At what biaxial strain in the (0001) plane does the density of WMo2 (CdI2 type) reach 13.882 g/cm³, to within 0.010 g/cm³? In this example we answer that question with LDA calculations in GPAW 26.7.0. Each calculation has to use one of the settings listed here: -1, -0.5, 0, +0.5 and +1 %.

A first run at 0 % returns 13.748 g/cm³.

At the moment the value is too low. It helps to recall that stretching a crystal usually lowers its density. Following this, we choose -1 %, and the result is 13.885 g/cm³.

This is within the tolerance, so the search ends here.